Films with (110) faces: finding a match for a target surface energy

Which of these 9 films with (110) faces has a surface energy of 1.20 J/m², within 0.04 J/m²? We find out by calculating surface energy for one candidate after another with LDA in VASP. Here is the mean nearest-neighbour distance of each candidate, from earlier calculations:

| candidate | crystal structure | film | mean nearest-neighbour distance (Å) |
|---|---|---|---|
| PbSe(110) | rock salt | 13.1 Å | 2.8556 |
| SrO(110) | rock salt | 5.4 Å | 2.4583 |
| IrSbS(110) | Pmn2_1 | 12.1 Å | 2.3967 |
| AlNi(110) | CsCl type | 12.0 Å | 2.4241 |
| InSb(110) | zinc blende | 6.8 Å | 2.7985 |
| Li(110) | fcc | 7.6 Å | 2.9780 |
| CsCl(110) | CsCl type | 14.0 Å | 3.4110 |
| InIrBi(110) | half-Heusler | 6.8 Å | 2.7187 |
| RhSb3(110) | Im-3 | 9.8 Å | 2.5451 |

Looking at earlier results for films with (110) faces, we see that a larger mean nearest-neighbour distance usually comes with a lower surface energy. That tells us where to look. The first candidate is InSb(110), which gives 0.55 J/m². This is too low. A crystal with a smaller mean nearest-neighbour distance is next. This is IrSbS(110), with a mean nearest-neighbour distance of 2.3967 Å. It gives 1.21 J/m². So this is the crystal we were looking for.